For Mg2Pb (antifluorite) we search for the pressure that gives a lattice parameter a of 6.7018 Å within 0.0200 Å. Each run is a PET-OMAD-S calculation in UPET. Calculations can be done at 0, 1.5, 3 and 4.5 GPa, and at no other setting.

At 0 GPa the result is 6.8264 Å. Our last value was too high, and since pressure usually shortens the lattice parameters, we know where to look next. The run at 3 GPa gives 6.6701 Å. One run at 0 GPa and one at 3 GPa enclose the target, so we try 1.5 GPa between them. The result is 6.7497 Å. We stop here with no setting that works. The results for 1.5 GPa and 3 GPa lie on either side of 6.7018 Å, and these two settings are next to each other, so there is nothing in between to try. Neither is within the tolerance. The closest is 3 GPa, giving 6.6701 Å, and a straight line between the two results crosses the target at about 2.4 GPa.